Using VASP with r2SCAN, I looked for the share of Au replaced by Rh at which the density of Au (fcc) came to 14.376 g/cm³, allowing a deviation of 0.300 g/cm³. I was limited to runs at 0, 25, 50, 75 and 100 %, so no intermediate settings were tried.

The first run, at 0 %, gave 18.590 g/cm³.
The result from the first run, made at an end setting, was too high. Because no setting existed past that end, the search could only continue in one direction, and 50 % gave 15.790 g/cm³.
A straight line through the last two runs reached the target at about 75 %. The nearest available setting was 75 %, which gave 14.210 g/cm³.
Since that was close enough to 14.376 g/cm³, no further runs were needed.

The runs described above, in the order they were made, were as follows:

```
share replaced (%)  density (g/cm³)
0                            18.590
50                           15.790
75                           14.210
```